Calculations with r2SCAN in VASP 6.6.1 determine at which biaxial strain in the (111) plane the strain normal to the plane of BaCaTi2O6 (Fm-3m) comes to 0.484 % within 0.090 %. The available settings are limited to -1.5, -0.75, +0.75 and +1.5 %.

The first run, at +0.75 %, gives -0.444 %.

The current value is too low. Since a crystal that is stretched in a plane usually gets thinner across it, the next run uses -1.5 % and gives 0.951 %.

A linear estimate from the last two runs places the target near -0.75 %. We run the closest available setting, -0.75 %, and obtain 0.466 %.

This value is within the tolerance, which ends the search.

The table below lists all runs described above in the order in which we performed them.

| strain (%) | normal strain (%) |
|---|---|
| 0.75 | -0.444 |
| -1.5 | 0.951 |
| -0.75 | 0.466 |